This search aims to find the strain along [0001] under uniaxial stress at which CoPdSO (R3m) attains a density of 6.724 g/cm³, to within 0.006 g/cm³, using PET-OMat-S calculations in UPET 0.3.1. Because the runs could be performed only at -2.4, -1.2, 0, +1.2 and +2.4 %, the search for the wanted value is restricted to these settings.

A first calculation at 0 % gives 6.695 g/cm³. The value so far was too low. Because stretching a crystal usually lowers its density, the next run used -2.4 %, which gave 6.751 g/cm³. Following a linear estimate of about -1.2 % from the last two runs, we take the closest available setting, -1.2 %, which gives 6.724 g/cm³. This lies within the tolerance, so the search ends here.